# Matching a required shear modulus within a set of crystals that contain zirconium

Out of 12 crystals that contain zirconium, the search looks for one with a shear modulus of 23 GPa ± 4 GPa. Each candidate is calculated in turn with MACE-MPA-0+D3(BJ) in MACE 0.3.16. The table below lists, for each candidate, the formation energy obtained in earlier calculations.

| candidate | structure | formation energy (eV/atom) |
|---|---|---|
| KLaZr2O6 | Pmm2 | -3.3775 |
| BaSrZrTiO6 | I-4 | -3.3979 |
| Ba2Sr2ZrHf3O12 | P-1 | -3.5838 |
| SrZrAl2O6 | P4/mmm | -3.1582 |
| ZrHfSn2O8 | Cmm2 | -2.7468 |
| ZrPtS4 | P-3m1 | -1.0220 |
| BaZr2PbO6 | Amm2 | -3.0608 |
| ZrSi2GeO8 | P2/m | -2.7045 |
| ZrTiZn2O6 | C2/m | -2.5788 |
| ZrZnAl2N4 | Pm | -1.1496 |
| Zr2Hf3S10 | P-3m1 | -1.6747 |
| CaZrO3 | cubic perovskite | -3.2943 |

Among crystals that contain zirconium, a higher formation energy has mostly gone with a lower shear modulus in earlier results, and the search uses this as a guide. The first calculation, for CaZrO3, yields 81 GPa. To bring the result down, a crystal with a higher formation energy is chosen, namely Zr2Hf3S10 at -1.6747 eV/atom, and it yields 25 GPa. This value lies within the tolerance, which identifies the crystal sought. The search stops after two runs.